To find the biaxial strain in the (001) plane that brings the mean nearest-neighbour distance of Sr2ZrSnO6 (I4/m) to 2.173 Å (within 0.001 Å), a series of PBEsol calculations was run in VASP 6.6.1. Runs are available only at -0.75, 0, +0.75 and +1.5 %.

First, at 0 %: 2.169 Å. Current result: too low. It is known that stretching a crystal usually moves its atoms apart. That points to +0.75 %, which gives 2.173 Å. This lies within tolerance of the target of 2.173 Å, and the search ends after two runs.